At which pressure does the lattice parameter c of Ge8Se5S3 (C2/m) reach 6.8337 Å, within 0.0030 Å? We answer this with PBE calculations in CP2K. Calculations are available only at 0, 0.5, 1 and 1.5 GPa.

The run at 0 GPa returns 6.8513 Å. Because pressure usually shortens the lattice parameters, a value that is too high points to 0.5 GPa. It gives 6.8319 Å. With this result within tolerance, the search for 6.8337 Å ends. Between the runs, interpolation gives about 0.454 GPa for exactly 6.8337 Å.